**Search over biaxial strain in the (001) plane for a target in-plane stress of ScInN2 (P-4m2)**

This search looked for the biaxial strain in the (001) plane that brought the in-plane stress of ScInN2 (P-4m2) to -1.56 GPa, within 0.30 GPa, using PET-OMAD-S calculations in UPET 0.3.1. Only -2, -1, +1 and +2 % were available as settings for the runs.

At -2 %, the first result was -3.01 GPa. At this point the result was too low. It is known that more stretching needs more tensile stress, so the search moved to -1 %. This gave -1.45 GPa.

This met the target within the tolerance. In all, two runs were made. Interpolated between the runs, the setting for exactly -1.56 GPa was about -1.07 %.